The aim is a volume per atom of 23.1 Å³ for HfS2 (CdI2 type), within 0.1 Å³, by changing the strain along [0001] under uniaxial stress. Each setting was calculated with HSE06+D3, using VASP. Since the calculations can only be done at -2, -1, 0, +1 and +2 %, the question really comes down to which of these settings gets closest.

A first run at -1 % gives 22.5 Å³. The current result is too low, and stretching a crystal usually gives it more volume. Putting those two together, the next setting to try was 0 %. It gave 22.7 Å³. The last two points, joined by a straight line, hit the target at about +2.0 %. The nearest setting to that is +2 %, which comes out at 23.2 Å³. That is close enough to 23.1 Å³, so no further runs were needed.

The table below collects all of these runs, in the sequence in which they were carried out.

```
strain (%),volume per atom (Å³)
-1,22.5
0,22.7
2,23.2
```